The biaxial strain in the (001) plane at which the density of TiBr4 (C2/c) equals 4.061 g/cm³, to within 0.020 g/cm³, is found by calculations in UPET with PET-MAD-S 1.6+D3(BJ). The calculations are restricted to the settings -2.4, -1.2, 0, +1.2 and +2.4 %.

At 0 %, the first run yields 4.131 g/cm³. With the value too high, the next setting is chosen on the side indicated by physics: stretching a crystal usually lowers its density. This gives +1.2 %, with the result 4.050 g/cm³. This meets the target 4.061 g/cm³ within the tolerance. The search ends, having taken two runs. By interpolation between the runs, 4.061 g/cm³ lies at about +1.04 %.